The goal is the biaxial strain in the (001) plane that brings the in-plane stress of Au2Pb (cubic Laves) to 1.16 GPa, within 0.10 GPa. We calculate with PBEsol in GPAW. The data set contains runs at -2, -1, +1 and +2 % only.

The first run, at −2 %, gives −2.17 GPa. So far the result is too low. Because more stretching needs more tensile stress, the next run uses −1 % and obtains −1.29 GPa. The last two runs, joined by a straight line, point to about +1.8 %. The closest available setting, +2 %, gives 1.53 GPa. With the target between the values at −1 % and +2 %, we try +1 % next. It gives 1.21 GPa. That matches the target of 1.16 GPa within the tolerance, and the search ends after four runs. Between the runs, interpolation reaches exactly 1.16 GPa at roughly +0.96 %.